We look for the biaxial strain in the (001) plane that brings the in-plane stress of TiMoSi2 (Pmm2) to −3.616 GPa, allowing a tolerance of 0.400 GPa. The calculations use r2SCAN in VASP. Since calculations could be done at -1.5, -0.75, +0.75 and +1.5 % only, the question must be answered among these values.

We begin at −1.5 % and obtain −4.563 GPa. With the value too low, the relevant fact is that more stretching needs more tensile stress. Accordingly the next run uses +0.75 %, giving 2.387 GPa. The target lies between the results at −1.5 % and +0.75 %, so the next run is at −0.75 %, between the two. It gives −2.433 GPa. The results for the adjacent settings −1.5 % and −0.75 % straddle −3.616 GPa, and neither is close enough. Of the two, −1.5 % is nearer, giving −4.563 GPa. Drawing a straight line between the two results, one would expect to reach the target at about −1.17 %.